**Search among crystals that contain ruthenium by density of states near the Fermi level**

Calculations with r2SCAN in GPAW 26.7.0 are made, candidate by candidate, to find which of 12 crystals that contain ruthenium reaches a density of states near the Fermi level of 0.74 states/eV per atom within 0.02 states/eV per atom. Values of mean nearest-neighbour distance from earlier calculations are available for all candidates. They are given below.

```
candidate   structure  mean nearest-neighbour distance (Å)
PtRu7           P-6m2                                 2.63
Ti3Nb2Ru5        P2/m                                 2.67
RuWO4            Cmmm                                 1.95
RuB2         P6_3/mmc                                 1.96
NbCoRu2        P4/mmm                                 2.68
Co2RuSi6        P-3m1                                 2.29
ZrNiRuSi2       I-4m2                                 2.44
NiRu2SiGe2       P3m1                                 2.50
Nb2CuRu        P4/mmm                                 2.72
SrCaRu2O6        Imm2                                 2.06
TiRuGe          P-62m                                 2.53
Li2AlRu         F-43m                                 2.58
```

For crystals that contain ruthenium, earlier results indicate that the density of states near the Fermi level is mostly higher where the mean nearest-neighbour distance is larger. Candidates are chosen accordingly.

The search starts with Li2AlRu, which gives 0.36 states/eV per atom. With the result too low, Nb2CuRu is calculated next, as its mean nearest-neighbour distance of 2.72 Å is larger. The value obtained is 0.74 states/eV per atom. This result is close enough to 0.74 states/eV per atom, and the crystal is taken as the one sought. In total, two runs were made.